### Search over biaxial strain in the (001) plane for a chosen density of HfSiO4 (I4_1/amd)

The aim was to find the biaxial strain in the (001) plane at which the density of HfSiO4 (I4_1/amd) reached 6.92 g/cm³, within 0.02 g/cm³. Calculations with PBEsol in the unnamed code were used. Runs were possible only at 0, +1, +2 and +3 %.

Run 1 was made at 0 % and gave 6.95 g/cm³. It is known that stretching a crystal usually lowers its density. Because the current value was too high, +1 % was chosen next. It gave 6.86 g/cm³. The search ended without a match. Neighbouring settings 0 % and +1 % bracketed 6.92 g/cm³, yet both missed the tolerance. 0 % came nearest with 6.95 g/cm³, and a straight line between the two results crossed the target near +0.3 %.